We look for the pressure that brings the density of Ta3Cr3W2N4 (P4mm) to 13.554 g/cm³, within 0.010 g/cm³, using PET-OMat-S calculations in UPET. Only the settings 0, 2, 4 and 6 GPa are available for runs.

The first run, at 4 GPa, gives 13.725 g/cm³. 0 GPa is chosen next, because the value is too high and pressure raises the density. It gives 13.553 g/cm³.

At 0 GPa the value is 13.553 g/cm³, which meets the target of 13.554 g/cm³. The search took two runs. Exactly 13.554 g/cm³ would lie at about 0.02 GPa, by interpolation between runs.